Search among crystals of three elements for a given Debye temperature

We seek, among 11 crystals of three elements, one whose Debye temperature is 257.48 K within 10.00 K, calculating the Debye temperature of one candidate at a time with PET-OMat-S in UPET 0.3.1. For each candidate, the volume per atom is already available from earlier calculations:

| candidate | structure | volume per atom (Å³) |
|---|---|---|
| VCoSn | half-Heusler | 16.3 |
| ZrTa3Si4 | Pmmm | 16.4 |
| Zr5TiN6 | Pmmm | 11.8 |
| Ta3NbC4 | Cmmm | 11.3 |
| Mg2VO3 | Immm | 10.1 |
| NbCo2Ni | Pmm2 | 12.5 |
| CoRuB | Fmmm | 10.1 |
| W2Si3Ge | P2/m | 14.1 |
| BaTiGa4 | P6/mmm | 22.2 |
| Ag2Ir3Ru5 | Cmmm | 14.7 |
| Sc4In3N7 | C2/m | 12.2 |

In earlier results for crystals of three elements, the Debye temperature is mostly lower where the volume per atom is larger. This is used to select among the candidates.

The first candidate is VCoSn. Its Debye temperature: 319.93 K. Since the last result is too high, the next candidate has a larger volume per atom: ZrTa3Si4, at 16.4 Å³, giving 350.44 K. Result for ZrTa3Si4: further from the target, against expectation from volume per atom. The search continues nonetheless. Since the last result is too high, the next candidate has a larger volume per atom: BaTiGa4, at 22.2 Å³, giving 250.79 K. The target is 257.48 K, and this crystal meets it. Total: three runs.